# Finding the pressure at which Ag (fcc) reaches a given density

We searched for the pressure that brings the density of Ag (fcc) to 10.76 g/cm³ within 0.04 g/cm³, using PBE in VASP 6.6.1. The calculations are limited to 0, 2.5, 5 and 7.5 GPa.

Starting at 0 GPa, we obtain 10.04 g/cm³. The value so far is too low. Since pressure raises the density, the next setting is 2.5 GPa, which gives 10.31 g/cm³. A straight line through the last two runs reaches the target near 6.7 GPa. The nearest available setting, 7.5 GPa, gives 10.76 g/cm³. That matches 10.76 g/cm³ within tolerance, so the search stops here, after three runs.